ScCu2 (I4/mmm): adjusting the pressure to match a given lattice parameter a

In this exercise we ask at which pressure the lattice parameter a of ScCu2 (I4/mmm) reaches 3.21 Å, within 0.01 Å. We answer it with PBEsol calculations in VASP. The available settings are limited to 0, 5, 10 and 15 GPa.

Our first try is at 0 GPa, and it comes out at 3.25 Å. So far the result is too high. Here it helps that pressure usually shortens the lattice parameters. Following that, we move to 10 GPa, which gives 3.17 Å.

From the last two results, a straight line suggests about 5.0 GPa. So we try 5 GPa, the nearest available setting. The result is 3.21 Å. This is within the tolerance, so the search ends here.